Matching a target density among crystals of space group P3_121

The aim is to find, among 11 crystals of space group P3_121, one whose density is 2.86 g/cm³ within 0.30 g/cm³. Candidates are done one at a time, with r2SCAN in the unnamed code.

For all candidates the mean atomic mass is known in advance.

```
candidate  mean atomic mass (u)
Br                        79.90
Y                         88.91
Te                       127.60
Ti                        47.87
Al                        26.98
Bi                       208.98
Cl                        35.45
GeO2                      34.88
Mg                        24.30
Pd                       106.42
Ru                       101.07
```

In crystals of space group P3_121, mean atomic mass and density mostly rise together, according to earlier results. So a higher mean atomic mass points to a higher density. This guides the choice. The search starts with Ru, whose density is 10.75 g/cm³. This is above the target. A candidate with a lower mean atomic mass is needed, and Mg (24.30 u) is chosen. It gives 1.79 g/cm³. A straight line through the last two results reaches the target at a mean atomic mass near 33.47 u. The closest candidate still left is GeO2 (34.88 u), which gives 4.26 g/cm³. Since this exceeds the target, the search moves to a lower mean atomic mass. Al has 26.98 u and gives 2.72 g/cm³. This crystal is the one sought. No further candidates need checking.